Screening crystals of space group C2 by transverse speed of sound

Which of 10 crystals of space group C2 has a transverse speed of sound of 1.97 km/s, within 0.09 km/s? We calculated the transverse speed of sound one candidate at a time with SevenNet-l3i5 in SevenNet.

The mean nearest-neighbour distance of every candidate is available from earlier calculations and is collected here.

```
candidate	mean nearest-neighbour distance (Å)
TiMoN	2.0651
Ti2GeO6	1.7837
HfSn3Se2S6	2.5934
Ga2In3As5	2.5527
MgGa2Se2S2	2.3749
SiSn3O8	1.9076
Mg2SiSnN4	1.9093
Si3Ge2SnN8	1.7831
Lu2TaNbO8	1.9688
CdAu3P6	2.3025
```

In earlier results for crystals of space group C2, the transverse speed of sound was mostly lower where the mean nearest-neighbour distance was larger. The search uses this as a guide.

We started with MgGa2Se2S2, which gives 2.23 km/s. This is too high, so we turned to a crystal with a larger mean nearest-neighbour distance: Ga2In3As5, whose mean nearest-neighbour distance is 2.5527 Å, gives 2.19 km/s. Too high, so a larger mean nearest-neighbour distance was needed next. HfSn3Se2S6, with a mean nearest-neighbour distance of 2.5934 Å, yields 1.93 km/s. This is within the tolerance, so the crystal sought has been found after three runs.